This record asks which of 8 crystals of three elements has a net spin moment per atom of 2.34 μB, to within 0.06 μB. The net spin moment per atom is calculated for one candidate at a time with r2SCAN in VASP. Structures were taken as relaxed with PBEsol prior to the calculations reported here.

The table below lists the density of states near the Fermi level of each candidate, taken from earlier calculations.

\begin{tabular}{lrr}
\hline
candidate & structure & DOS within 0.2 eV of the Fermi level (states/eV per atom) \\
\hline
ScVHg & I4mm & 0.6 \\
MnFeCo & I4mm & 0.8 \\
TiBO3 & R-3c & 0.6 \\
Mn2Co3Ni3 & P-4m2 & 0.8 \\
VFeN2 & P-4m2 & 0.7 \\
InCoO3 & cubic perovskite & 0.3 \\
FeSe3C & R-3c & 0.3 \\
MnCo4Ni3 & P-4m2 & 0.7 \\
\hline
\end{tabular}

For crystals of three elements, earlier results link a higher density of states near the Fermi level to a larger net spin moment per atom in most cases, so candidates were chosen with this in mind. First candidate: TiBO3, 0.20 μB. Too low. Moving to a higher density of states near the Fermi level, the search takes MnFeCo, at 0.8 states/eV per atom, which returns 2.36 μB. This crystal is therefore the one sought, and the search ends here.